Finding the share of Se replaced by S that gives Se (P3_221) a chosen band gap

The question here is at which share of Se replaced by S the band gap of Se (P3_221) reaches 0.944 eV, to within 0.030 eV. We answer it with rev-vdW-DF2 calculations in VASP. The crystal structures were relaxed beforehand with PBE+D3(BJ). The runs are restricted to 0, 33.3, 44.4, 77.8 and 100 %. No other settings can be used.

The search begins with a run at 100 %, giving 1.720 eV. The first setting tried sits at the edge of the range, and the result was too high. Only settings on one side are left to try. 77.8 % comes next and yields 1.425 eV. The linear estimate based on the last two results is about 42 %, so the next run is at 44.4 %, the nearest available setting. It gives 0.954 eV. That is close enough to the target of 0.944 eV, and the search stops after three runs.

The runs mentioned on this page are tabulated below in the sequence they were done.

```
share replaced (%),band gap (eV)
100,1.720
77.8,1.425
44.4,0.954
```